The question addressed here is which biaxial strain in the (100) plane gives Rb6Br5Cl (C2/m) a strain normal to the plane of -0.612 %, to within 0.060 %. Runs are carried out with MACE-MPA-0 in MACE. Only the settings -1, -0.5, +0.5 and +1 % are available for these runs.

Run one is made at -1 % and gives 0.659 %. It is known that a crystal that is stretched in a plane usually gets thinner across it. With the present value too high, the search therefore moves to +0.5 %, which returns -0.319 %. A straight line through the last two runs reaches the target at about +0.95 %. The nearest available setting is +1 %, which gives -0.631 %. With this the target of -0.612 % is met to within tolerance, and no further runs are needed.

The runs described above are listed in the table below in the order in which they were carried out.

```json
[
  {"strain (%)": -1, "normal strain (%)": 0.659},
  {"strain (%)": 0.5, "normal strain (%)": -0.319},
  {"strain (%)": 1, "normal strain (%)": -0.631}
]
```